Selection from crystals that contain germanium on the basis of volume per atom

For a set of 13 crystals that contain germanium, a candidate with a volume per atom of 14.221 Å³, within 0.500 Å³, was sought. The calculations were performed with VASP and LDA, one candidate at a time. The table below summarizes the mean atomic mass of the candidates, which was known prior to the search.

```
candidate              mean atomic mass (u)
Si7Ge (P-43m)                         33.65
LiCoNiGe (F-43m)                      49.30
Si4GeCN8 (R3m)                        22.07
Lu4PdGe8 (Pmm2)                      106.72
Si3GeO8 (C2/m)                        23.74
ZrGeO4 (Pmmn)                         37.98
SiGe (C2/c)                           50.36
AlAgGe (half-Heusler)                 69.16
Ta4Si3Ge (Cmmm)                      110.09
GeSnTe2 (R-3m)                       111.63
In2Ge2O5 (P-3m1)                      50.54
Cu2Ge (antifluorite)                  66.57
SiGe2Sn (P2)                          73.01
```

Earlier results for crystals that contain germanium show that those with a higher mean atomic mass mostly have a larger volume per atom. This trend was used to guide the choice of candidates. The calculation for Si4GeCN8, chosen as the first candidate, yielded 8.317 Å³. A crystal with a higher mean atomic mass was required, since the result was too low. For In2Ge2O5, with 50.54 u, the calculation yielded 12.965 Å³. Since the value fell short of the target, Cu2Ge, with a higher mean atomic mass of 66.57 u, was calculated next, yielding 14.220 Å³. This crystal matches the target of 14.221 Å³ within the tolerance and was accordingly taken as the result of the search.